The goal is a minimum direct gap of 1.5 eV, within 0.1 eV, found among 8 crystals that contain barium. The minimum direct gap of each candidate is calculated in turn with HSE06@PBE in GPAW. Before the calculations, each structure was relaxed with PBEsol. The mean atomic mass of each candidate is known in advance and listed here.

| candidate | structure | mean atomic mass (u) |
|---|---|---|
| Cs2BaSnI6 | P4/m | 128.3 |
| Ba3Ta2PbO9 | P-3m1 | 75.0 |
| BaLiP | P-62m | 58.4 |
| BaGeO3 | P6_3/mmc | 51.6 |
| BaLa2ZrO6 | P2_1/c | 60.2 |
| BaTeSe | Fmmm | 114.6 |
| Ba2InSbTe5 | Cmc2_1 | 127.7 |
| BaAgF3 | cubic perovskite | 60.4 |

In earlier results for crystals that contain barium, the minimum direct gap was mostly smaller where the mean atomic mass was higher. This helps decide which candidate to try.

First up is BaLa2ZrO6, with a minimum direct gap of 4.0 eV. Since the result is too high, we turn to BaTeSe, which has a higher mean atomic mass (114.6 u). It gives 1.9 eV. Drawing a straight line through the last two results, the target should lie near a mean atomic mass of 125.0 u. The closest remaining candidate is Ba2InSbTe5 (127.7 u), which gave 1.4 eV. This is the crystal we were looking for, so the search stops here.